# Selection from crystals that contain aluminium by minimum direct gap

From 10 crystals that contain aluminium, a crystal with a minimum direct gap of 0.85 eV, within 0.10 eV, is to be found. Candidates are calculated singly with PBE+D3 in PySCF. The crystal structures were relaxed with PBEsol before these calculations. The mean atomic mass, already known for each candidate, is listed below.

| candidate | mean atomic mass (u) |
|---|---|
| Al2SbAs (P-4m2) | 62.7 |
| AlCuAs2P2 (C2) | 50.4 |
| AlGa2BAs4 (Pm) | 59.6 |
| Al3SbAs2 (P3m1) | 58.8 |
| AlSb (zinc blende) | 74.4 |
| Al2Ga3InAs6 (P3m1) | 69.0 |
| AlGa2BN4 (Pm) | 29.2 |
| Al2Ga3InN6 (P3m1) | 38.5 |
| Al2Ga3InP6 (P3m1) | 47.0 |
| GaAlN2 (P3m1) | 31.2 |

In choosing among the candidates, use is made of the observation that, for crystals that contain aluminium, a higher mean atomic mass mostly goes with a smaller minimum direct gap.

A minimum direct gap of 2.95 eV is obtained for AlGa2BN4, the first candidate. The result is too high. Al2SbAs, whose mean atomic mass is higher at 62.7 u, follows and gives 0.81 eV. This crystal is therefore the one that was sought, and the search ends.